Calculations with PBEsol in SIESTA are used to find, among 9 crystals of space group P3m1 that contain nitrogen, one whose effective electron mass equals 0.519 mₑ within 0.020 mₑ. One candidate is calculated at a time. Earlier calculations give the following values of minimum direct gap for the candidates.

```
candidate  minimum direct gap (eV)
Al7GaN8                        3.6
YAl7N8                         2.6
YAl4GaN6                       2.6
InBN2                          0.9
ScAlInN3                       2.2
Al7InN8                        1.5
Y4AlInN6                       1.5
AlGaInN3                       0.9
Ga3InN4                        0.7
```

The search draws on a tendency seen in earlier results for crystals of space group P3m1 that contain nitrogen, where those with a larger minimum direct gap mostly also have a larger effective electron mass.

The search starts with InBN2, which gives 0.191 mₑ. This result is too low. A crystal with a larger minimum direct gap is therefore next. This is ScAlInN3, with a minimum direct gap of 2.2 eV. It gives 0.514 mₑ. With this result the target of 0.519 mₑ is met within the tolerance, and this crystal is therefore the answer.